The question: which of 13 films that contain phosphorus has an electron affinity of 3.68 eV, within 0.07 eV? We calculate the electron affinity with r2SCAN+D3(BJ) in the unnamed plane-wave code, one candidate at a time. The table lists the band gap of each candidate, as known from earlier calculations.

| candidate | crystal structure | film | band gap (eV) |
|---|---|---|---|
| GaIn2AsP2(010) | Cc | 6.2 Å | 0.76 |
| Si6P2N4O3(010) | – | 8 Å, P at the surface | 1.94 |
| In6SbAs2P3(10-10) | P31m | 13.0 Å | 1.21 |
| GaAlP2(110) | I-42d | 9.6 Å | 1.30 |
| In5AsP3N(010) | Imm2 | 6.1 Å | 0.27 |
| Ca2PN3(001) | Cmce | 11.2 Å | 2.97 |
| ZnP2(100) | Pna2_1 | 9.2 Å | 1.54 |
| GaInP2(11-20) | P3m1 | 8.0 Å | 1.95 |
| AlGa2P3(100) | Imm2 | 11.7 Å | 1.47 |
| Ga3Sb2P(010) | Imm2 | 18.7 Å | 0.53 |
| LiZnP(110) | half-Heusler | 18.3 Å | 1.40 |
| AlGa4P5(100) | Imm2 | 7.8 Å | 1.55 |
| GaInAsP(11-20) | R3m | 10.4 Å | 1.21 |

Earlier results give a guide for films that contain phosphorus: when the band gap is larger, the electron affinity is mostly smaller. First up is AlGa2P3(100), with an electron affinity of 4.22 eV. That is too high, so next we take a crystal with a larger band gap: Si6P2N4O3(010), whose band gap is 1.94 eV. It gives 3.75 eV. That matches 3.68 eV within the tolerance, so this crystal is our answer.